Search among crystals of space group P-43m for a wanted elastic constant C44

This search went through 13 crystals of space group P-43m to find one with an elastic constant C44 of 33 GPa, within 3 GPa, with the elastic constant C44 obtained for each candidate in turn from MACE-MPA-0 calculations in MACE. Before the search began, we collected the volume per atom of each candidate from earlier calculations, as shown in the table.

```
candidate	volume per atom (Å³)
In4Sb3P	33.5
Sn3P4	25.8
V4Ni4Si3Pb	14.8
W4GeC3	15.5
Mg3Cu3As4	20.3
Y4MgP4O	21.7
Na3CuI4	41.0
Na3CuCl4	27.8
NbCu3S4	21.4
Si3SnC4	11.8
Na3CuBr4	32.7
Si7Sn	22.2
Zn3Sb2P4	23.9
```

We used a trend seen in earlier results for crystals of space group P-43m: a larger volume per atom mostly went with a lower elastic constant C44.

We started with W4GeC3, which gave 5 GPa. The value fell short of the target, so the search turned to a crystal with a smaller volume per atom, Si3SnC4 at 11.8 Å³. The result was 152 GPa. A linear estimate based on the last two results gave a volume per atom of about 14.8 Å³. V4Ni4Si3Pb, with 14.8 Å³, came nearest of the candidates left and gave 58 GPa. The search ended without a match. From the results so far and the rule that guided the search, the wanted crystal was expected to have a volume per atom between 14.8 Å³ and 15.5 Å³, but none of the untried candidates fell in that range. The closest result was that of V4Ni4Si3Pb, at 58 GPa.